# Finding the biaxial strain in the (001) plane at which CoNi2Sn6 (I4/mmm) reaches a target volume per atom

We wanted to find the biaxial strain in the (001) plane at which the volume per atom of CoNi2Sn6 (I4/mmm) came to 20.05 Å³, within 0.01 Å³, and answered this with CHGNet 0.3.0 calculations in the chgnet package. Only -2.4, -1.6, -0.8 and 0 % were open to calculation, so the answer had to be chosen from among these values.

Starting at -2.4 %, we found 19.90 Å³.
The result so far was too low. Since stretching a crystal usually gives it more volume, the next run used -0.8 %, which gave 20.05 Å³.
The result was close enough to 20.05 Å³, within the tolerance, and the search stopped here.